Among 16 crystals that contain zinc, we look for an electronic permittivity of 3.55. Anything within 0.20 will do. The electronic permittivity comes from PBEsol calculations in VASP, done for one candidate after another. We already know the band gap of every candidate from earlier calculations. Here they are.

| candidate | band gap (eV) |
|---|---|
| MgZn2Se3 (I-4m2) | 1.569 |
| Mg2Zn2CdTe5 (Imm2) | 1.359 |
| K2ZnH4 (I4/mmm) | 1.184 |
| Mg4ZnO5 (I4/mmm) | 2.680 |
| Ti2ZnCdO6 (R3) | 3.068 |
| Mg2ZnAl3Sb3Te3 (Cm) | 1.395 |
| CaZn2Cd3S6 (P3m1) | 1.378 |
| MgSc4ZnO8 (F-43m) | 3.537 |
| MgZnSeS (Cc) | 2.212 |
| RbZnCl3 (P6_3/mmc) | 4.088 |
| Mg2Zn2CdTe5 (I-4m2) | 1.333 |
| MgZn2Te3 (Imm2) | 1.508 |
| Cs2MgZnF6 (Fm-3m) | 5.381 |
| ZnBe3O4 (I-42m) | 4.349 |
| Mg3ZnS4 (P-6m2) | 1.617 |
| Ca3ZnO4 (Cmmm) | 2.960 |

We can use a trend seen in crystals that contain zinc. Those with a larger band gap mostly have a lower electronic permittivity. First up: CaZn2Cd3S6. We get an electronic permittivity of 5.78. Since the value exceeds the target, the next candidate should have a larger band gap. This is Ti2ZnCdO6, at 3.068 eV, which yields 5.82. Ti2ZnCdO6 did not behave as the rule of thumb predicts. Its result lies further from the target. So more than the band gap is at play. On to the next step. Since the value exceeds the target, the next candidate should have a larger band gap. This is ZnBe3O4, at 4.349 eV, which yields 3.48. This crystal is the one we were looking for.